The mean nearest-neighbour distance of crystals that contain tantalum: a screening for a target value

We seek a crystal with a mean nearest-neighbour distance of 2.69 Å, within 0.03 Å, among 11 crystals that contain tantalum. Each candidate is calculated in turn with r2SCAN, using the unnamed plane-wave code.

The table below lists the candidates together with their mean atomic mass, which is already known.

| candidate | structure | mean atomic mass (u) |
|---|---|---|
| HfTaNb2N4 | P3m1 | 75.16 |
| TaMo2 | P4/mmm | 124.28 |
| Ta2V3MoC6 | P3m1 | 56.90 |
| Ta2WN3 | P-62m | 97.96 |
| TaNbN | P4/nmm | 95.95 |
| TaNbS5 | P2/m | 62.02 |
| ZrTiTaSi6 | P2 | 54.28 |
| Ta3W2 | I4/mmm | 182.11 |
| Li2TaNbO6 | R-3 | 38.37 |
| Ta3Al | Pm-3n | 142.46 |
| Ta3In | P4/mmm | 164.42 |

Earlier work on crystals that contain tantalum links the mean atomic mass to the mean nearest-neighbour distance. Where the mean atomic mass is higher, the mean nearest-neighbour distance is mostly larger as well. This guides the selection. The first candidate is Ta2V3MoC6. Its mean nearest-neighbour distance comes out as 2.13 Å. The target lies above this value. The next crystal should have a higher mean atomic mass, and Ta3Al, at 142.46 u, is chosen. Its result is 2.67 Å. This crystal meets the target of 2.69 Å within the tolerance. Two runs were needed in total.